## Density of Si2N2O (Cmc2_1) as a function of biaxial strain in the (010) plane

To locate the biaxial strain in the (010) plane that brings the density of Si2N2O (Cmc2_1) to 2.841 g/cm³ (tolerance 0.010 g/cm³), we carried out a series of PET-OMat-S+D3(BJ) calculations with UPET 0.3.1. Calculations are available only at the following settings: -3, -1.5, 0, +1.5 and +3 %.

We began at −1.5 %, which yields 2.872 g/cm³. It is known that stretching a crystal usually lowers its density. As the value so far was too high, the search moved to 0 %, where the result was 2.801 g/cm³. Neither −1.5 % nor 0 %, although adjacent and bracketing the target of 2.841 g/cm³, yields a result within the tolerance. The closest is obtained with −1.5 %, at 2.872 g/cm³. A linear estimate between the two results gives about −0.8 % for the point at which the target would be met.